# Tuning Ni2CuSn (Amm2) to a set mean nearest-neighbour distance through the pressure

Question: at which pressure does the mean nearest-neighbour distance of Ni2CuSn (Amm2) reach 2.544 Å, within 0.001 Å? Calculations with r2SCAN in the unnamed plane-wave code answer it. Runs are available only at 0, 1.5, 3, 4.5 and 6 GPa.

At 3 GPa, the first run gives 2.533 Å. The value so far is too low. Since pressure usually brings the atoms closer together, the next setting is 0 GPa. It gives 2.544 Å. This is within the tolerance. The search ends.